**Finding the share of F replaced by Cl that gives SrF2 (fluorite) the wanted density**

Goal: find the share of F replaced by Cl that brings the density of SrF2 (fluorite) to 3.19 g/cm³ within 0.03 g/cm³, using PBEsol calculations in VASP. Runs are available only at 0, 25, 50, 87.5 and 100 %.

At 87.5 % the result is 3.25 g/cm³.

This is above the target, but one run alone does not show the trend. The second run, at 50 %, gives 3.51 g/cm³.

The straight line through the last two results meets the target at about 96 %. At 100 %, the closest setting, the result is 3.18 g/cm³.

That meets the target within tolerance. I ended the search after three runs.